This search finds the pressure that brings the lattice parameter c of K2Br3 (R-3c) to 13.695 Å, with a tolerance of 0.100 Å. All runs were done with r2SCAN in the unnamed plane-wave code. Keep in mind that the calculations are available at 0, 2, 4, 6 and 8 GPa and at no other settings.

Starting at 0 GPa, we obtain 15.876 Å. At this point the result is too high. It is known that pressure usually shortens the lattice parameters. Following that, the next run uses 4 GPa, and the value there is 14.139 Å. We moved toward the target but did not reach it, so we continue to 6 GPa. The result is 13.727 Å. That meets the target within the tolerance, which ends the search after three runs.